This entry records a search for the pressure at which InCuC2O6 (R-3) has a volume per atom of 9.99 Å³, to within 0.02 Å³. All runs use r2SCAN in the unnamed code. Calculations could be carried out only at the following settings: 0, 1.5, 3 and 4.5 GPa.

Starting at 3 GPa, the calculation yielded 10.12 Å³.

Given that pressure lowers the volume per atom, a value that is too high indicates on which side the next setting should lie. Accordingly, 4.5 GPa was chosen and gave 9.99 Å³. The target is thus met within the tolerance, and the search concludes.